For Ge2SnPbSe4 (Pm), the biaxial strain in the (001) plane was sought at which the band gap equalled 0.536 eV to within 0.010 eV. The band gap was calculated with rVV10 using VASP. Only the settings 0, +0.75, +1.5 and +2.25 % were accessible to the calculations.

Starting at 0 %, the calculation gave a value of 0.462 eV. Because the opening run sat at an extreme of the range and its result fell short of the target, the search continued from the one side left open. Setting +0.75 % was tried next and yielded 0.536 eV. As this was within the tolerance, the search stopped at that point.